Search among crystals that contain antimony for a chosen band gap

The aim is to find, among 9 crystals that contain antimony, a crystal whose band gap is 3.8 eV to within 0.1 eV. The band gap was computed with WC in Quantum ESPRESSO 7.5, one candidate at a time. The crystal structures used here had been relaxed beforehand with PBEsol. We list below the mean atomic mass of all candidates, which is known beforehand.

```
candidate              mean atomic mass (u)
Ta2NbSbO10 (Pm)                       52.61
Al2SbAs (P3m1)                        62.66
CaFe4Sb12 (Im-3)                     101.45
Ca2ScSbO6 (I4/m)                      34.29
GeSb2Te2Se2 (R-3m)                   104.18
Al5Sb3As2 (I-4m2)                     65.00
NbFeSb (half-Heusler)                 90.17
KCdSb (P6_3mc)                        91.09
CoCuSbAs (P3m1)                       79.79
```

The choice is guided by earlier results for crystals that contain antimony: those with a higher mean atomic mass mostly have a smaller band gap.

The search begins with CaFe4Sb12. Its band gap is 0.0 eV. Too low a value calls for a lower mean atomic mass. The next candidate is Ca2ScSbO6, at 34.29 u, and it gives 3.8 eV. The search is complete: this is the crystal being looked for.